For Li2O (antifluorite), the thickness of a film with (311) faces is changed until the minimum direct gap is 3.277 eV, within 0.003 eV. All runs are done with r2SCAN+D3(BJ)-ATM in the unnamed plane-wave code. Only the values 5.5, 9.7, 13.8 and 18 Å can be sampled in the calculations.

At 9.7 Å, the first run gives 3.195 eV. The result is below the target. A single run cannot show the direction, so the next run is at 5.5 Å. It gives 2.784 eV.

That step went the wrong way. Turning back, the run at 13.8 Å gives 3.277 eV. This is within the tolerance of the target. The search ends here.